Matching a chosen transverse speed of sound within crystals with the rock-salt structure

Runs with LAK in VASP 6.6.1 are made on 9 crystals with the rock-salt structure, one candidate at a time, to find one with a transverse speed of sound of 6.11 km/s to within 0.20 km/s.

The mean atomic mass of every candidate is already known and is listed below.

| candidate | mean atomic mass (u) |
|---|---|
| NaBr | 51.4 |
| TiC | 29.9 |
| LaP | 84.9 |
| ZnO | 40.7 |
| TiN | 30.9 |
| GeTe | 100.1 |
| NaCl | 29.2 |
| ScN | 29.5 |
| MgO | 20.2 |

Among crystals with the rock-salt structure, a higher mean atomic mass has mostly gone with a lower transverse speed of sound in earlier results. The search uses this as a guide.

The calculation for NaCl, the first candidate, gives 3.15 km/s.

As the result is below the target, the next candidate should have a lower mean atomic mass. MgO, at 20.2 u, comes out at 6.20 km/s.

That is the one. Two runs in all.